# Searching among crystals of space group P4/mmm for a wanted phonon-limited resistivity at 300 K

The goal is to find which of 12 crystals of space group P4/mmm has a phonon-limited resistivity at 300 K of 5.9 μΩ cm, within 1.0 μΩ cm. The phonon-limited resistivity at 300 K is calculated with r2SCAN in the unnamed plane-wave code, one candidate at a time. Earlier calculations give the Fermi velocity for every candidate. We collect them in the following table.

| candidate | mean Fermi velocity (×10⁵ m/s) |
|---|---|
| Ti2NiMo | 3.153 |
| TiAlMo2 | 4.086 |
| ZnPd | 11.175 |
| IrRu | 7.128 |
| CoW | 6.029 |
| NbWMo2 | 7.533 |
| Al2CoRu | 4.649 |
| ZrVSi2 | 3.181 |
| HfNbC2 | 7.516 |
| AlCu3 | 10.439 |
| Al2CuIr | 7.402 |
| TiAlW2 | 4.398 |

Earlier results for crystals of space group P4/mmm show a trend. Those with a higher Fermi velocity mostly have a lower phonon-limited resistivity at 300 K. We use this to guide the choice. I started with ZnPd. The calculation gives 3.9 μΩ cm. Since the value is too low, the search moves to a lower Fermi velocity. The next candidate is AlCu3, with 10.439 ×10⁵ m/s. It gives 4.1 μΩ cm. A straight line through the last two results puts the target at a Fermi velocity of about 3.815 ×10⁵ m/s. Of the remaining candidates, TiAlMo2 comes nearest, with 4.086 ×10⁵ m/s. It gives 19.0 μΩ cm. This result is too high. So the next candidate should have a higher Fermi velocity. I chose CoW, with a Fermi velocity of 6.029 ×10⁵ m/s. It gives 7.0 μΩ cm. I drew a straight line through the last two results. It meets the target at a Fermi velocity of roughly 6.207 ×10⁵ m/s. IrRu is nearest to this, with 7.128 ×10⁵ m/s, and gives 6.5 μΩ cm. This crystal meets the target. No further candidates need to be checked.